**ScHfSi (P6_3/mmc): finding the thickness of a film with (10-10) faces that gives the wanted density of states near the Fermi level**

To find the thickness of a film with (10-10) faces at which the density of states near the Fermi level of ScHfSi (P6_3/mmc) comes to 0.985 states/eV per atom, give or take 0.007 states/eV per atom, I did a series of PBE runs in CP2K 2026.2. The crystal structures were relaxed with PBEsol before these calculations. I have 4, 8.1, 12.1 and 16.1 Å to choose from when setting up runs, and nothing in between.

I started at 4 Å, which gives 1.500 states/eV per atom. Since the starting setting was already an extreme one and the result was too high, I could only move in one direction. The next run, with 12.1 Å, gives 1.007 states/eV per atom.

Still short of the target in the same direction. At 16.1 Å the result is 0.989 states/eV per atom. This meets the target of 0.985 states/eV per atom within the tolerance, and I stopped after three runs.